Task: find the thickness of a film with (11-20) faces that brings the minimum direct gap of HgCdTe2 (P3m1) to 1.15 eV. The result may deviate by 0.05 eV. We compute with PBE in GPAW 26.7.0. Only the following settings can be computed: 4.7, 7, 9.4 and 11.7 Å.

We start at 7 Å. The result is 1.38 eV.

The value is too high. With one run, the direction is unclear. We add a run at 11.7 Å, with result 0.92 eV.

The target lies between the results at 7 Å and 11.7 Å. So the next run is at 9.4 Å, between them. It gives 1.14 eV.

This is close enough. The search is complete after three runs.